**Screening crystals of space group R-3c for formation energy**

To find which of 9 crystals of space group R-3c has a formation energy of -1.8090 eV/atom within 0.1000 eV/atom, candidates are calculated singly with r2SCAN in the unnamed code.

The following values of volume per atom come from earlier calculations on the candidates.

```
candidate,volume per atom (Å³)
Ni3C,9.6
Ag2Br3,26.4
Ag2I3,32.3
ScCoO3,9.4
Ag2F3,15.2
Cu2AgSn3,20.2
Ag2Cl3,22.9
GaBO3,8.6
In2O3,12.8
```

Among crystals of space group R-3c, a larger volume per atom has mostly gone with a higher formation energy in earlier results. The search uses this to pick the next candidate.

First, Cu2AgSn3 is calculated: 0.0712 eV/atom.

Too high, so the search moves to a smaller volume per atom. ScCoO3, with 9.4 Å³, gives -2.4545 eV/atom.

A straight line through the last two points suggests a volume per atom of about 12.2 Å³, so In2O3, with 12.8 Å³, is next. It gives -1.8301 eV/atom.

The crystal matches the target of -1.8090 eV/atom. The search ends after three runs.